Locating the biaxial strain in the (001) plane that yields a desired density for ScGeSbTe4 (Cmme)

At which biaxial strain in the (001) plane does the density of ScGeSbTe4 (Cmme) reach 5.70 g/cm³, within 0.01 g/cm³? We answer this with MACE-MPA-0 calculations in MACE. No setting other than -0.8, 0, +0.8 and +1.6 % can be sampled.

Starting from 0 %, the calculation gives 5.81 g/cm³. +0.8 % is chosen next because the value is too high and stretching a crystal usually lowers its density. This run gives 5.75 g/cm³. Linear estimation from the two latest runs gives about +1.47 %. The nearest available setting is +1.6 %, which returns 5.70 g/cm³. The search is complete after three runs, since this value matches the target within the tolerance.

For reference, each run is listed below in order of execution.

| strain (%) | density (g/cm³) |
|---|---|
| 0 | 5.81 |
| 0.8 | 5.75 |
| 1.6 | 5.70 |